To find which of 11 crystals that contain zirconium reaches a formation energy of -1.08 eV/atom within 0.05 eV/atom, we ran r2SCAN calculations in the unnamed plane-wave code, one candidate at a time.

Earlier calculations had given the mean nearest-neighbour distance for every candidate, as shown in the following table.

| candidate | structure | mean nearest-neighbour distance (Å) |
|---|---|---|
| ZrHfRuN3 | P3m1 | 2.2018 |
| Zr5Sn3 | P6_3/mcm | 2.9150 |
| ZrCoBC | P4/nmm | 1.8415 |
| Zr2RuN | P6_3/mmc | 2.4116 |
| ZrTiNbN3 | P3m1 | 2.1862 |
| Zr3TiO8 | Pmmm | 2.1401 |
| ZrCrN2 | P-3m1 | 2.1762 |
| Zr2MoC | P6_3/mmc | 2.4634 |
| ZrHfSiGe | Pmma | 2.7230 |
| ZrHfTi2N4 | P4mm | 2.1109 |
| ZrPtSi | half-Heusler | 2.6443 |

We used a trend from earlier results for crystals that contain zirconium: those with a larger mean nearest-neighbour distance mostly have a higher formation energy.

First calculated was Zr3TiO8, with a formation energy of -3.50 eV/atom.

The value was below the target. We moved to a larger mean nearest-neighbour distance and took Zr5Sn3 (2.9150 Å), which gave -0.65 eV/atom.

Following a straight line through the last two points, we aimed for a mean nearest-neighbour distance of about 2.7981 Å. The nearest remaining crystal, ZrHfSiGe at 2.7230 Å, gave -0.53 eV/atom.

ZrHfSiGe did not follow the rule of thumb: its result lay further from the target. The mean nearest-neighbour distance was not all that mattered, so we kept going. Since the result was too high, we chose Zr2MoC, with a smaller mean nearest-neighbour distance (2.4634 Å). Its result was -0.25 eV/atom.

This went the wrong way for Zr2MoC, contrary to the rule of thumb. Clearly the mean nearest-neighbour distance did not account for everything, and the search continued. Since the result was too high, we chose ZrCrN2, with a smaller mean nearest-neighbour distance (2.1762 Å). Its result was -1.09 eV/atom.

This was the crystal we were looking for, so the search ended after five runs.